Biaxial strain in the (0001) plane and the strain normal to the plane of In2Au3 (P-3m1)

The aim was to find the biaxial strain in the (0001) plane that brings the strain normal to the plane of In2Au3 (P-3m1) to -1.664 %, within 0.200 %. I calculated it with PBE in VASP 6.6.1. I can only run the calculation at the following settings: -2.4, -1.2, +1.2 and +2.4 %.

The first run, at -1.2 %, gives 1.023 %. The current value is too high. From physics, a crystal that is stretched in a plane usually gets thinner across it. The next setting is therefore +1.2 %, and there the value is -0.800 %. Taking the last two runs and joining them by a straight line gives about +2.3 % for the target. Running +2.4 %, the closest available, gives -1.563 %. The result meets the target of -1.664 % within the tolerance, so the search ends after three runs.